Problem: which of 9 films that contain cadmium has an ionisation energy of 6.4 eV, within 0.1 eV? We calculate the ionisation energy one candidate at a time, with r2SCAN in the unnamed code. Earlier calculations give the band gap of each candidate. The table below lists these values.

| candidate | crystal structure | film | band gap (eV) |
|---|---|---|---|
| Cd4HgTe4Se(100) | Imm2 | 4.5 Å | 2.1 |
| Mg2CdSeS2(010) | Cmc2_1 | 3.6 Å | 3.5 |
| ZnCdTe2(11-20) | P3m1 | 13.3 Å | 1.9 |
| CdHClO(11-20) | P6_3mc | 7.3 Å | 3.6 |
| CsCd4As3(11-20) | R-3m | 9.0 Å | 0.6 |
| In4CdSb4S(11-20) | R3m | 9.1 Å | 1.2 |
| ZnCdO2(11-20) | P3m1 | 6.7 Å | 1.2 |
| ZnCd2Se2S(100) | I-4m2 | 6.3 Å | 2.0 |
| Zn4CdTe4Se(100) | Imm2 | 4.3 Å | 2.7 |

Earlier results give us a guide for films that contain cadmium. The band gap and the ionisation energy mostly rise together in them. So a larger band gap points to a higher ionisation energy. First we take ZnCdTe2(11-20). Its ionisation energy is 5.5 eV. We are below the target. We therefore move to a larger band gap. The candidate Zn4CdTe4Se(100) has 2.7 eV and gives 5.7 eV. That value is too low. A larger band gap should help, so we try Mg2CdSeS2(010) (3.5 eV). The result is 6.4 eV. The tolerance is met. We have found the crystal after three runs.